### Search for a specified volume per atom in crystals that contain hydrogen

Which of 15 crystals that contain hydrogen has a volume per atom of 31.8 Å³, within 0.9 Å³? We answer this by calculating the volume per atom of one candidate after another with PBE+D4 in CP2K 2026.2. The mean atomic mass, known beforehand for all candidates, is given in the table below.

| candidate | mean atomic mass (u) |
|---|---|
| CuPH2O2 (C2/m) | 21 |
| CsH (rock salt) | 67 |
| MgZnH4O4 (P2/m) | 16 |
| Ba2H3NO6 (P-62m) | 32 |
| AgPH2O2 (C2/m) | 29 |
| Cs3RbH4 (Pm-3m) | 61 |
| LiAgH3 (R3c) | 24 |
| RbH (rock salt) | 43 |
| Cs2CaH2Cl2 (P4/mmm) | 54 |
| BaLiH3 (cubic perovskite) | 29 |
| LaH2 (rutile) | 47 |
| Li4HN (I4_1/a) | 7 |
| MgH2 (rutile) | 9 |
| Rb2CaH2Cl2 (P4/mmm) | 41 |
| LaH2 (fluorite) | 47 |

Earlier results for crystals that contain hydrogen show that those with a higher mean atomic mass mostly have a larger volume per atom. This guides the choice of candidates. The first candidate is LaH2 (rutile), with a calculated volume per atom of 15.9 Å³. Being below the target, the result calls for a higher mean atomic mass. The next candidate, CsH at 67 u, gives 31.5 Å³. This crystal is therefore the one sought, found after two runs.